**The formation energy of crystals of space group P6_222: a targeted screening**

The formation energy of 8 crystals of space group P6_222 is to be calculated with PBEsol in VASP, one candidate at a time, until one meets 0.6923 eV/atom within 0.0500 eV/atom. The following table collects the mean atomic mass, which is known in advance for all candidates.

\begin{tabular}{lr}
\hline
candidate & mean atomic mass (u) \\
\hline
TaSi2 & 79.04 \\
VGe2 & 65.40 \\
CrPb2 & 155.47 \\
MoPb2 & 170.12 \\
NbGe2 & 79.39 \\
WPb2 & 199.41 \\
HfSn2 & 138.64 \\
HfO2 & 70.16 \\
\hline
\end{tabular}

Previous results for crystals of space group P6_222 suggest that their formation energy mostly rises with the mean atomic mass, being higher where the mean atomic mass is higher. This relation guided which candidates were tried.

1. We begin with WPb2, which gives 1.0263 eV/atom.
2. To bring the result down, we choose a crystal with a lower mean atomic mass, MoPb2 at 170.12 u, which gives 0.6672 eV/atom.

That places it within the tolerance, and the search concludes after two runs.